### Tuning the Fermi velocity of CoSi2 (fluorite) through the biaxial strain in the (110) plane

To find the biaxial strain in the (110) plane at which CoSi2 (fluorite) attains a Fermi velocity of 7.364 ×10⁵ m/s, within 0.030 ×10⁵ m/s, we performed a series of PBEsol calculations with the unnamed code. Since runs are possible only at 0, +1, +2 and +3 %, the answer is restricted to these values.

Starting at 0 %, we obtain 7.513 ×10⁵ m/s. With the first run at the edge of the range giving too high a value, the search could continue in one direction only, and the run at +2 % then gave 7.152 ×10⁵ m/s.

A straight line through the last two results reaches the target at about +0.8 %. The nearest available setting is +1 %, which gives 7.351 ×10⁵ m/s. The calculation at +1 % gives 7.351 ×10⁵ m/s, which satisfies the target of 7.364 ×10⁵ m/s. In total, three runs were needed.